The question was at which biaxial strain in the (010) plane the density of Sc3Al3In2N8 (Cm) came to 5.19 g/cm³, within 0.01 g/cm³. This was answered by PBE calculations in VASP. Runs were possible only at 0, +0.75, +1.5 and +2.25 %.

The first run, at +1.5 %, gave 5.23 g/cm³. The value so far was too high. Since stretching a crystal usually lowers its density, the next run used +2.25 %, on the side this pointed to, and gave 5.19 g/cm³. This result was close enough to the target of 5.19 g/cm³, within the tolerance, and the search was finished.